Screening crystals that contain hafnium for a set value of band gap

Which of 12 crystals that contain hafnium has a band gap of 3.4 eV, within 0.1 eV? We calculate the band gap for one candidate at a time, with WC in GPAW 26.7.0. The structures used here had been relaxed with PBE.

The candidates and their known mean atomic masses are listed below.

```
candidate   structure  mean atomic mass (u)
Zr2HfTiO8       P-42m                  44.7
Hf3NbN4        P4/mmm                  85.6
HfIn2GeO7          Cm                  53.9
Sr2HfTaO6      P4/mmm                  63.1
HfTa2Si6         C222                  78.8
HfTiO4           P2/c                  48.4
Ca2ZrHfO6      P4/mmm                  44.6
BaSrHfTiO6         Cm                  54.7
Ba2ZrHfO6      P4/mmm                  64.0
Li2HfF6         P-31m                  34.0
HfTiSi4          F222                  56.4
HfTi2SnS8        C2/m                  54.1
```

For crystals that contain hafnium, earlier results link a higher mean atomic mass mostly to a smaller band gap. The next candidate is chosen accordingly. The first candidate is Sr2HfTaO6, with a band gap of 0.0 eV. Since the value is too low, we pick Ca2ZrHfO6, whose mean atomic mass is lower at 44.6 u. The result is 3.4 eV. With the target, 3.4 eV, met, this is the crystal sought. The search ends after two runs.